Here we search 10 crystals that contain calcium for a volume per atom of 13.95 Å³, allowing 0.60 Å³. The calculations use BLYP in VASP and treat one candidate at a time.

Below, the candidates are listed with their mean atomic mass, which we know beforehand.

```
candidate         structure  mean atomic mass (u)
CaCl2                rutile                  37.0
CaBeBC                 P3m1                  18.0
CaNi2           cubic Laves                  52.5
CaF2               fluorite                  26.0
CaH4                  Pm-3m                   8.8
CaO               rock salt                  28.0
Ca3AsP                Pm-3m                  45.2
CsCaF3     cubic perovskite                  46.0
Ca2MgN2                C2/m                  26.5
CaS               rock salt                  36.1
```

For crystals that contain calcium, earlier results suggest a simple trend: the mean atomic mass and the volume per atom tend to rise together, so a higher mean atomic mass mostly means a larger volume per atom. We let this trend guide the search.

1. For CaBeBC, the first crystal we calculate, the volume per atom is 12.52 Å³.
2. This is too low, so we turn to a crystal with a higher mean atomic mass: Ca2MgN2, whose mean atomic mass is 26.5 u. It gives 20.37 Å³.
3. This is too high, so we turn to a crystal with a lower mean atomic mass: CaF2, whose mean atomic mass is 26.0 u. It gives 14.28 Å³.

This crystal is the one we were looking for, so the search ends here.